## Tuning the volume per atom of SnO2 (rutile) through the pressure

The aim of this part is to find the pressure at which the volume per atom of SnO2 (rutile) reaches 12.486 Å³, to within 0.020 Å³, using vdW-DF-cx calculations in SIESTA 5.4.2. Only the settings 0, 1.5, 3 and 6 GPa were available for the runs.

I started with a run at 0 GPa, which gives 12.696 Å³. It is known that pressure lowers the volume per atom. As the current value was too high, this pointed towards 1.5 GPa, and that run returned 12.592 Å³. From a linear estimate based on the last two runs, the target should be reached at about 3.0 GPa. Running at the nearest available setting, 3 GPa, gives 12.490 Å³. This value is sufficiently close to the target, and so no further runs were needed.